The aim is to find, among 10 crystals that contain titanium, a crystal whose formation energy equals −0.4012 eV/atom to within 0.1000 eV/atom. Candidates are evaluated successively by PBE calculations with GPAW. For each candidate, the volume per atom has been determined in earlier calculations. These values are collected below.

```json
[
  {"candidate": "MgTi2O5", "structure": "Cmc2_1", "volume per atom (Å³)": 11.674},
  {"candidate": "Sr2HfTiO6", "structure": "Pmm2", "volume per atom (Å³)": 13.497},
  {"candidate": "TiNiWMoGe8", "structure": "Pm", "volume per atom (Å³)": 16.273},
  {"candidate": "TiNiW2Ge8", "structure": "Pm", "volume per atom (Å³)": 16.299},
  {"candidate": "TiMoH", "structure": "Cm", "volume per atom (Å³)": 11.515},
  {"candidate": "TiCo2Sn", "structure": "Heusler", "volume per atom (Å³)": 14.100},
  {"candidate": "TiIrSi2", "structure": "Pmc2_1", "volume per atom (Å³)": 14.372},
  {"candidate": "HfTiSi2", "structure": "Pmn2_1", "volume per atom (Å³)": 16.111},
  {"candidate": "TiNbCu2", "structure": "Pmm2", "volume per atom (Å³)": 14.945},
  {"candidate": "TiGe2SnO6", "structure": "P4/mmm", "volume per atom (Å³)": 12.463}
]
```

As earlier results for crystals that contain titanium show, candidates whose volume per atom is larger usually have a formation energy that is higher as well. The search is steered by this trend.

Calculation of the formation energy of TiGe2SnO6, the first candidate, gives −1.4653 eV/atom. The value lies below the target. The next candidate, TiCo2Sn, has a larger volume per atom of 14.100 Å³ and gives −0.3733 eV/atom. This identifies the crystal sought, and no further candidates need to be examined.